At which pressure does the lattice parameter b of LiV4BiO12 (P-1) come to 6.7209 Å, within 0.0200 Å? r2SCAN calculations in VASP were used to find out. The available runs covered 0, 2.5, 5, 7.5 and 10 GPa, and nothing in between or beyond.

The first run, at 7.5 GPa, gave 6.6389 Å. Because pressure usually shortens the lattice parameters, and because the value so far was too low, the search continued with 5 GPa. This run gave 6.7169 Å. The tolerance was met, and the search ended here.